Calculations with PBEsol in VASP show at which share of Ga replaced by In the volume per atom of GaP (zinc blende) comes to 21.1 Å³, within 0.3 Å³. Only the settings 0, 25, 50, 75 and 100 % are available for runs.

We start at 50 %. The result is 22.6 Å³. The result exceeds the target. We need a second point to find the direction. At 25 % we get 21.3 Å³. This meets the target of 21.1 Å³ within the tolerance. The search ends after two runs.